The goal is to find, among 11 crystals that contain lanthanum, one with a density of states near the Fermi level of 0.963 states/eV per atom to within 0.030 states/eV per atom. We compute the density of states near the Fermi level candidate by candidate, using PBEsol in VASP. From earlier calculations we already know the mean nearest-neighbour distance of each candidate:

```
candidate  structure  mean nearest-neighbour distance (Å)
LaGa2Ni         Cmmm                                2.606
LaCu3Pt2      P6/mmm                                2.657
LaMgNi4        F-43m                                2.606
LaI        NiAs type                                3.267
LaScFe2O6        R32                                1.984
KLaHfFeO6      F-43m                                2.058
LaTe       CsCl type                                3.353
KLaNbRuO6      F-43m                                2.131
La3Au       P6_3/mmc                                3.188
KLaZrBiO6      F-43m                                2.246
LaTiTeO2      P4/mmm                                2.359
```

We can lean on earlier results here. For crystals that contain lanthanum, a larger mean nearest-neighbour distance mostly comes with a higher density of states near the Fermi level.

The first candidate is LaI, and it gives 0.538 states/eV per atom. The result lies below the target. The next candidate therefore has a larger mean nearest-neighbour distance, namely LaTe at 3.353 Å, and gives 0.962 states/eV per atom. So the search is over, since this crystal is the one being looked for.